**Solution sheet: effective hole mass of crystals of four elements**

The candidates are 13 crystals of four elements. The goal is an effective hole mass of 2.19 mₑ, within 0.08 mₑ. We calculate the effective hole mass of one candidate after another, with AM05 in VASP. The geometries used here were relaxed with another method, PBEsol.

Earlier calculations provide the minimum direct gap. The table shows it for each candidate.

| candidate | structure | minimum direct gap (eV) |
|---|---|---|
| MgHfTiO5 | Amm2 | 3.19 |
| Mg2Ge2N3Cl3 | R3 | 1.92 |
| Ba2CaTi3O9 | Cmmm | 1.88 |
| AlGa2In3P6 | C2 | 1.26 |
| Mg2SiGeO6 | R3 | 4.81 |
| KLiNb2O6 | R32 | 1.96 |
| TlPbI2Br | P4/mmm | 1.14 |
| BaSrHf2O6 | Cmmm | 3.73 |
| KLiTa2O6 | R32 | 2.56 |
| CaH12Br2O6 | P321 | 4.33 |
| AlInB2P4 | Amm2 | 0.33 |
| Cs2Sn2BrCl5 | Cmmm | 0.51 |
| Sr2NbSbO6 | I4/m | 1.18 |

Among crystals of four elements, earlier results link minimum direct gap and effective hole mass. A larger minimum direct gap mostly means a larger effective hole mass. We pick candidates on that basis.

Start with BaSrHf2O6. The result is 1.19 mₑ.

Below the target. The next candidate, Mg2SiGeO6, has a larger minimum direct gap of 4.81 eV. It gives 2.23 mₑ.

This crystal fits. The search stops here.